# Tuning the minimum direct gap of BiSBr (Pnma) by biaxial strain in the (010) plane

The question is which biaxial strain in the (010) plane gives BiSBr (Pnma) a minimum direct gap of 2.41 eV, allowing a deviation of 0.01 eV. I answer it with VASP 6.6.1, at the r2SCAN+D4 level. I can only run calculations at the following settings: -2, -1, 0, +1 and +2 %.

I start at 0 % and obtain 2.38 eV.
This lies too low, but from one point I cannot tell which way the setting should move. A second run at +2 % gives 2.41 eV.
The result falls inside the tolerance, and I stop the search at this point.